# A beginner's guide to choosing among crystals of space group P-1 that contain indium by lattice parameter c

Here we search 9 crystals of space group P-1 that contain indium for one with a lattice parameter c of 6.4215 Å, with a tolerance of 0.0700 Å. Each step is a MACE-MPA-0 calculation in MACE 0.3.16 for a single candidate. Each candidate's mean atomic mass is known in advance and appears in the table.

| candidate | mean atomic mass (u) |
|---|---|
| In2AsO5 | 48 |
| Sc2Al4GaInO12 | 29 |
| ZnAl3In | 52 |
| Sc8AlInN10 | 32 |
| YSc8InN10 | 35 |
| Sc8GaInN10 | 34 |
| Y2Sc4AlInN8 | 38 |
| Li3InMo2As2O14 | 32 |
| In2PO5 | 43 |

A useful pattern from earlier results: among crystals of space group P-1 that contain indium, a higher mean atomic mass mostly comes with a smaller lattice parameter c. We will use this as a guide.

1. The first candidate is Y2Sc4AlInN8, and its lattice parameter c comes out as 6.4947 Å.
2. Too high. The next candidate should have a higher mean atomic mass, so we take In2PO5, at 43 u, and get 7.0292 Å.
3. Against our expectation, In2PO5 gives a result further from the target. Clearly more than the mean atomic mass matters here, and we carry on. To bring the value down toward the target, we try In2AsO5, with a higher mean atomic mass of 48 u. The result is 7.0948 Å.
4. This is a reminder that a rule of thumb can fail: In2AsO5 took us further from the target. The mean atomic mass is not the only factor, so we keep searching. We are above the target, so we go to ZnAl3In, whose mean atomic mass of 52 u is higher. This gives 6.4544 Å.

This is within the tolerance of the target, so this crystal is the one we were looking for.